Search for a target effective electron mass among crystals of space group Pnma

Among 10 crystals of space group Pnma, we seek one with an effective electron mass of 0.412 mₑ within 0.020 mₑ. The effective electron mass is calculated for one candidate at a time with PBE in the unnamed plane-wave code. For each candidate, the band gap has been determined in earlier calculations. These values are collected below.

```
candidate  band gap (eV)
HfSeO5             2.779
SrCaGe             0.458
LiMnAsO4           0.706
FeHO2              0.475
CaF2               7.470
SrMgO2             3.521
SrCaSn             0.316
Na2O               1.783
SrZnO2             2.113
SrF2               6.999
```

For crystals of space group Pnma, prior data suggest that the band gap and the effective electron mass rise together: a larger band gap mostly coincides with a larger effective electron mass. This relation is used to guide the search.

Calculation of the effective electron mass of SrCaSn, the first candidate, gives 0.209 mₑ. The value lies below the target. The next candidate, LiMnAsO4, has a larger band gap of 0.706 eV and gives 0.423 mₑ. With this result, the desired crystal has been found after two runs in total.